Finding the strain along [110] under uniaxial stress that gives Li2AlRh (F-43m) a chosen density

The aim is to find the strain along [110] under uniaxial stress at which Li2AlRh (F-43m) has a density of 4.34 g/cm³, within 0.01 g/cm³. Each run is a MACE-MPA-0 calculation in MACE. Only 0, +1.2, +2.4 and +3.6 % are possible as settings for the runs.

A first run at 0 % gives 4.40 g/cm³. The current result is too high, and stretching a crystal usually lowers its density. The search therefore continues with +2.4 %, which gives 4.34 g/cm³. That meets the target within the tolerance, so the search finishes with two runs.